# Which biaxial strain in the (110) plane gives the wanted density for BaTiO3 (P4mm)

For BaTiO3 (P4mm), I need the biaxial strain in the (110) plane that brings the density to 5.842 g/cm³, within 0.010 g/cm³. The runs use PET-OMat-S+D3(BJ) in UPET. The available settings are -0.8, 0, +0.8 and +1.6 %, and nothing in between.

I begin with 0 % and get 5.914 g/cm³.

I need to correct a value that is too high. Given that stretching a crystal usually lowers its density, the setting to try is +1.6 %. It yields 5.774 g/cm³.

A linear estimate gives about +0.82 %. I take +0.8 %, the nearest setting, and get 5.844 g/cm³.

That is within the tolerance, so I stop here.

All runs described above are listed below in the order I made them.

```
strain (%)  density (g/cm³)
0                     5.914
1.6                   5.774
0.8                   5.844
```